# Search among crystals that contain sulfur for a crystal with a specified formation energy

We searched 14 crystals that contain sulfur for a crystal whose formation energy equals -0.594 eV/atom to within 0.030 eV/atom, calculating one candidate at a time with PET-OMat-S+D3(BJ) in UPET.

For all candidates, the mean atomic mass had been determined previously. The values are listed below.

```
candidate     structure  mean atomic mass (u)
Cd4SiS6              Cc                  60.9
Al3Se2S              Cm                  45.2
ZnS              P6_3mc                  48.7
As4Se3S3             Cm                  63.3
W3MoTe2Se3S3         Pm                 103.0
CdHgSeS             R3m                 106.0
CdS           rock salt                  72.2
Bi2SeS2           P-3m1                 112.2
HfSnSe3S           P3m1                  94.4
In2SeS            P-3m1                  85.2
Zn2Al2S5          P-3m1                  38.3
TiSnSe2S2          P3m1                  64.8
Lu2CdS4          spinel                  84.4
Hg6TeS5            P31m                 124.3
```

The choice was guided by earlier results for crystals that contain sulfur, in which a higher mean atomic mass mostly went with a higher formation energy.

The first candidate was Hg6TeS5, for which the formation energy came out as -0.167 eV/atom. The next candidate, HfSnSe3S, was chosen for its lower mean atomic mass of 94.4 u, because the previous value was too high. It gave -0.894 eV/atom. A straight line through the last two results placed the target at a mean atomic mass of about 106.7 u. Of the remaining candidates, CdHgSeS came closest (106.0 u) and gave -0.394 eV/atom. From the last two results, a straight line indicated a mean atomic mass of about 101.4 u. Of the crystals not yet calculated, W3MoTe2Se3S3 (103.0 u) was closest and gave -0.583 eV/atom. This matched the target of -0.594 eV/atom within the tolerance, so this crystal was the one being looked for.